Using VASP with BEEF-vdW, runs at several values of the share of Se replaced by S are made until the extinction coefficient at 193 nm of Ag4TeSe5 (I4/m) is within 0.01 of 1.49. The crystal structures were relaxed with r2SCAN before these calculations. Runs are available only at the following settings: 0, 40, 60, 80 and 100 %.

The first run, at 60 %, gives 1.51. Since the result lies above the target and one run says nothing about the trend, a second run is made at 80 %. It yields 1.53. Drawing a straight line through the last two results puts the target near 40 %. The closest setting on offer is 40 %, and it gives 1.49. This is close enough to 1.49, so no further runs are needed.